The question is which of 9 point defects in crystals that contain selenium has a change in volume per atom of 2.364 %, within 0.200 %. The change in volume per atom is calculated with PBE+D3(BJ) in GPAW 26.7.0, one candidate at a time.

For each candidate the distance to the site's neighbours is already known from earlier calculations, and these values are collected in the following table.

```json
[
  {"candidate": "GeSnSe4", "crystal structure": "P-3m1", "defect": "Ga-doped, cell of 24 atoms", "mean distance to neighbours (Å)": 2.6120},
  {"candidate": "Ga3InTeSe3", "crystal structure": "P3m1", "defect": "Sn-doped, cell of 32 atoms", "mean distance to neighbours (Å)": 2.7718},
  {"candidate": "NbSeS", "crystal structure": "P-6m2", "defect": "I-doped, cell of 24 atoms", "mean distance to neighbours (Å)": 2.8212},
  {"candidate": "Pt3Se5S", "crystal structure": "P3m1", "defect": "20% Cl", "mean distance to neighbours (Å)": 2.6040},
  {"candidate": "Hf4Te5Se3", "crystal structure": "P3m1", "defect": "16.7% P", "mean distance to neighbours (Å)": 2.5634},
  {"candidate": "WMo3Se2S6", "crystal structure": "Pmm2", "defect": "Br-doped, cell of 24 atoms", "mean distance to neighbours (Å)": 2.6069},
  {"candidate": "GaIn3TeSe3", "crystal structure": "P3m1", "defect": "8.33% Si", "mean distance to neighbours (Å)": 2.4368},
  {"candidate": "MoSe2", "crystal structure": "P6_3/mmc", "defect": "Te-doped, cell of 24 atoms", "mean distance to neighbours (Å)": 2.6909},
  {"candidate": "WMoSe3S", "crystal structure": "P3m1", "defect": "25% Bi", "mean distance to neighbours (Å)": 2.8334}
]
```

For point defects in crystals that contain selenium, earlier calculations indicate that where the distance to the site's neighbours is larger, the change in volume per atom is mostly larger as well. This trend steers the search.

Starting with Hf4Te5Se3 with 16.7% P, the calculation gives -1.921 %. To bring the result up, a crystal with a larger distance to the site's neighbours is needed, and I-doped NbSeS, with a distance to the site's neighbours of 2.8212 Å, gives 2.242 %. With this the result falls inside the tolerance, which identifies the crystal that was looked for.